This section reports on a search among 10 crystals of space group P-4m2 that contain phosphorus for one with a lattice parameter a of 4.20 Å, with a tolerance of 0.03 Å. Each candidate is calculated in turn with PBEsol+D3(BJ) in GPAW 26.7.0.

The table below gives the known mean atomic mass for every candidate.

```
candidate  mean atomic mass (u)
Al2SbP                     51.7
Ga2AsP                     61.3
GaSbP2                     63.4
RbCaInP2                   60.5
In2AsP                     83.9
Al2AsP                     40.0
InBP2                      46.9
GaInP2                     61.6
B2AsP                      31.9
GaBP2                      35.6
```

Earlier results for crystals of space group P-4m2 that contain phosphorus show that those with a higher mean atomic mass mostly have a larger lattice parameter a, and this guides the choice of candidates.

The search started from GaBP2, for which the calculated lattice parameter a is 3.46 Å. The result lies below the target. Accordingly, GaSbP2 was selected, whose mean atomic mass of 63.4 u is higher. Its calculation yielded 3.83 Å. As the value is too low, the search moved to a higher mean atomic mass, taking In2AsP (83.9 u). The outcome was 4.19 Å. The search ends with In2AsP, whose value of 4.19 Å satisfies the target of 4.20 Å. In total, three runs were required.